Finding a crystal with a given formation energy among crystals of space group P-3m1

There are 9 crystals of space group P-3m1 to choose from. The aim is a formation energy of -1.9125 eV/atom, within 0.0800 eV/atom. Candidates are calculated one after the other with revPBE in SIESTA 5.4.2. For each candidate, the mean nearest-neighbour distance has already been calculated. We collect these values here.

| candidate | mean nearest-neighbour distance (Å) |
|---|---|
| ScAlAg2O4 | 2.074 |
| MgTl2C2 | 2.425 |
| YIn2N3 | 2.407 |
| YSc2N3 | 2.323 |
| MgSc2C2 | 2.376 |
| Li2ScAlO4 | 1.863 |
| RuMoN2 | 2.172 |
| Ni7IrSi4 | 2.367 |
| AlMoN2 | 2.078 |

Earlier results suggest a rule that holds for crystals of space group P-3m1. Where the mean nearest-neighbour distance is larger, the formation energy is mostly higher as well. We follow this rule in choosing candidates. The search starts with YIn2N3, which gives -0.4174 eV/atom. This is too high. The next candidate should have a smaller mean nearest-neighbour distance. We take RuMoN2, with a mean nearest-neighbour distance of 2.172 Å. It gives 0.0673 eV/atom. Against expectation, RuMoN2 moved away from the target. The mean nearest-neighbour distance is a useful guide, but not a complete one. We proceed. With the result above the target, we continue with Li2ScAlO4, whose mean nearest-neighbour distance is smaller at 1.863 Å. It gives -2.5396 eV/atom. Too low. We move to a larger mean nearest-neighbour distance and select ScAlAg2O4, with 2.074 Å. There the value is -1.9785 eV/atom. With this result the target is met. The search ends here.